Finding a crystal with the wanted Young's modulus among crystals that contain yttrium

I was looking for one among 10 crystals that contain yttrium with a Young's modulus of 60 GPa, to within 10 GPa. Each candidate was calculated in turn in VASP using PBEsol.

The volume per atom of each candidate was already known from earlier calculations:

```
candidate                  volume per atom (Å³)
YGaRh3 (cubic perovskite)                 18.34
YScB4 (Pmmm)                              10.88
YScIn2N4 (Pmmm)                           12.72
Y3Sc2InN6 (P2/m)                          13.01
YSc5N6 (P4/mmm)                           11.76
LaYSi (I4/mmm)                            26.77
Y2ScInN4 (C2/m)                           13.11
YScN2 (R3m)                               16.01
YGaO3 (R32)                               11.99
YSc2InN4 (R-3m)                           12.30
```

Among crystals that contain yttrium, earlier results showed volume per atom and Young's modulus mostly moving in opposite directions: a larger volume per atom usually meant a lower Young's modulus. This guided the choice. My first pick was YScN2, with a result of 92 GPa. The result was above the target, so the next candidate needed a larger volume per atom. I chose YGaRh3 (18.34 Å³), which gave 92 GPa. Too high, so I moved to a larger volume per atom and tried LaYSi, whose volume per atom is 26.77 Å³. The result was 56 GPa. That was within the tolerance of the target, so this crystal was the one I was looking for.